The biaxial strain in the (001) plane at which the density of Fe4CoNiPt2 (Cm) attains 12.20 g/cm³, within 0.01 g/cm³, was located by means of PET-OMat-S calculations in UPET. Runs are available at -2.25, -1.5, -0.75 and 0 % and at no other settings.

An initial calculation at 0 % returned 11.98 g/cm³. The next setting, -0.75 %, was selected on physical grounds: the value so far was too low, and stretching a crystal usually lowers its density. This run gave 12.05 g/cm³. A straight line through the last two points reaches the target at about -2.36 %. The nearest available setting is -2.25 %, which gave 12.20 g/cm³. With this value inside the tolerance, the search was concluded.